Target: a maximum zone-centre phonon frequency without LO shift of 266.63 cm⁻¹ for Sc2TeSe2 (single layer), within 1.00 cm⁻¹. The setting varied is biaxial strain in its plane, and each run is carried out with r2SCAN in the unnamed code. No intermediate settings are available, as runs are limited to 0, +1.2, +2.4 and +3.6 %.

At 0 %, the initial run yields 275.03 cm⁻¹. The first run used a setting at the end of the available range, and its result was too high. Only settings on one side therefore remain, and the next to try is +1.2 %, which gives 266.47 cm⁻¹.

As this falls within the tolerance, the search is complete after two runs. Between the runs made, the value of 266.63 cm⁻¹ itself would be reached at approximately +1.18 %.